### Looking through crystals of space group P3m1 that contain phosphorus for a given lattice thermal conductivity at 300 K

Out of 14 crystals of space group P3m1 that contain phosphorus, we look for one with a lattice thermal conductivity at 300 K of 32.93 W/(m K), within 1.00 W/(m K), and compute the lattice thermal conductivity at 300 K one candidate at a time with PET-OMAD-S in UPET 0.3.1. The table below collects the Debye temperature of each candidate, as earlier calculations give it.

| candidate | elastic Debye temperature (K) |
|---|---|
| AlGa3P4 | 417 |
| In6Sb2AsP3 | 225 |
| AlIn3P4 | 315 |
| Ga2In4As3P3 | 274 |
| Al2Ga4Sb3P3 | 295 |
| Ga6Sb2AsP3 | 308 |
| Ga3SbP2 | 319 |
| Al6SbAs4P | 348 |
| Ga3AsP2 | 365 |
| In6SbAs4P | 202 |
| Al6Sb2AsP3 | 359 |
| Al2GaP3 | 465 |
| InBSbP | 335 |
| GaAlP2 | 440 |

For crystals of space group P3m1 that contain phosphorus, earlier results tell us something useful: when the Debye temperature is higher, the lattice thermal conductivity at 300 K is mostly higher too. So we let the Debye temperature steer the search.

We begin with Al2GaP3 and get 43.08 W/(m K). Too high. We move to a lower Debye temperature and take AlGa3P4, whose Debye temperature is 417 K. It gives 48.84 W/(m K). Here AlGa3P4 pulls us away from the target, contrary to what Debye temperature suggests. So Debye temperature is not all that matters, and we continue. Since we're above the target, we try InBSbP, with its lower Debye temperature of 335 K. It gives 24.82 W/(m K). A straight line through the last two results aims at a Debye temperature near 363 K. So we run Ga3AsP2, whose Debye temperature of 365 K is the closest left, and get 32.82 W/(m K). This crystal meets 32.93 W/(m K), and we need to look no further.